Finding the biaxial strain in the (0001) plane at which BeCdSeS (P3m1) has a desired Debye temperature

Calculations with PBEsol in Quantum ESPRESSO were used to locate the biaxial strain in the (0001) plane at which the Debye temperature of BeCdSeS (P3m1) came to 294.64 K, within 0.60 K. Only the settings -2.25, -1.5, -0.75 and 0 % were available for the calculations.

We started at 0 % and obtained 282.52 K. Since the opening run at an outermost setting fell short of the target, the search continued on the one remaining side, with -0.75 %, which yielded 287.09 K.

Drawing a straight line through the last two points gave an estimate of about -1.99 %. The nearest available setting was -2.25 %, which gave 294.39 K. The target of 294.64 K was thus met within the tolerance, and no further runs were made.